**A search of crystals that contain oxygen by mean nearest-neighbour distance**

Which of 13 crystals that contain oxygen has a mean nearest-neighbour distance of 1.6752 Å, within 0.0200 Å? To find out, I calculated the mean nearest-neighbour distance for one candidate at a time. I used PET-OMat-S in UPET 0.3.1.

The following table gives the mean atomic mass of each candidate, which is already known.

```
candidate,mean atomic mass (u)
GeO2 (Pa-3),34.9
LuGa2InO6 (P-3m1),52.5
Mg2CdCoO4 (Pm),35.5
CrPbO3 (cubic perovskite),61.4
Ba2LaRuO6 (P-1),61.1
WO3 (ReO3 type),58.0
MgTiCu2O4 (P-6m2),32.9
SiO2 (P6_3/mmc),20.0
ZrWO2 (P-6),76.8
La2CoRuO6 (P2_1/c),53.4
Ca2MnHgO4 (P4/mmm),50.0
WO3 (Im-3),58.0
TiVO4 (P2),27.1
```

The choice of candidate follows earlier results. For crystals that contain oxygen, the mean atomic mass and the mean nearest-neighbour distance mostly rise together.

I started with LuGa2InO6. The calculation gives 2.0140 Å. Since the value is too high, the search moves to a lower mean atomic mass. The next candidate is SiO2, with 20.0 u. It gives 1.6148 Å. A straight line through the last two results puts the target at a mean atomic mass of about 24.9 u. Of the remaining candidates, TiVO4 comes nearest, with 27.1 u. It gives 1.8126 Å. After three runs, no matching crystal was found. The search rule and the earlier results set the expected mean atomic mass between 20.0 u and 27.1 u. However, no untried candidate has a mean atomic mass in this interval. The nearest result belongs to SiO2, with a value of 1.6148 Å.